Finding a crystal with a target band gap among crystals of space group P4/mmm

This search asks which of 12 crystals of space group P4/mmm reaches a band gap of 1.74 eV, with a tolerance of 0.20 eV. The calculations use HSE06@PBE in GPAW and treat the candidates one by one. It is important to know that the atomic positions and cell shapes came from an earlier relaxation with PBEsol. We already know the mean atomic mass for all candidates, and it is listed below.

```
candidate   mean atomic mass (u)
Rb2CaZnF6                   39.0
Rb2MgZnF6                   37.5
NbInGe2O6                   44.9
RbLiI2                      86.6
HfSnO4                      60.2
CsRbPb2Cl6                  84.5
SrCaZrSnO6                  43.4
KTlPb2I6                   141.9
Rb2SrZnF6                   43.8
RbLiMgF4                    27.5
CsLiTa2O6                   59.8
Ba2SrSn3O9                  57.5
```

For crystals of space group P4/mmm, earlier results suggest that a higher mean atomic mass usually goes together with a smaller band gap. This gives us a useful hint about which candidate to try next. We begin with RbLiMgF4, whose band gap comes out as 7.77 eV. This is too high, so we next try a crystal with a higher mean atomic mass: RbLiI2, whose mean atomic mass is 86.6 u. It gives 4.08 eV. The result is too high. Following our rule, we turn to KTlPb2I6, which has a higher mean atomic mass of 141.9 u, and obtain 1.82 eV. That is close enough to 1.74 eV, which makes this crystal the one we wanted. We needed three runs to find it.